At which pressure does the density of NbB2 (P6/mmm) hit 7.00 g/cm³, within 0.01 g/cm³? We find out by running rev-vdW-DF2 calculations in CP2K. Keep in mind that the calculations can only be done at 0, 2, 4, 6 and 8 GPa.

Our first run is at 0 GPa. It comes out at 6.86 g/cm³. So far the result is too low. We know that pressure raises the density, so that points to 2 GPa as the next setting. It gives 6.91 g/cm³. From the last two runs, a linear estimate lands at about 5.6 GPa. The closest setting we can use is 6 GPa. Result: 7.00 g/cm³. Close enough to the target of 7.00 g/cm³, so we are done after three runs.